At what pressure does the lattice parameter a of TaRu2W (Pmmm) come to 2.829 Å, within 0.003 Å? To answer this, we ran calculations with LDA in SIESTA 5.4.2 at a sequence of settings. The set of settings we were able to run comprises 0, 5, 10, 15 and 20 GPa and nothing else.

A first run at 0 GPa yielded 2.860 Å. Since pressure usually shortens the lattice parameters, and the value found so far was too high, the search shifted to 5 GPa, where the result was 2.840 Å. Drawing a straight line through the two most recent results puts the target near 7.7 GPa. We therefore chose 10 GPa, which is as close as the settings allow, and found 2.823 Å. The settings 5 GPa and 10 GPa are neighbours, and the target of 2.829 Å lies between their results, yet both miss it by more than the tolerance allows. The closest result came from 10 GPa, at 2.823 Å, and a linear interpolation suggests the target would be reached at about 8.2 GPa.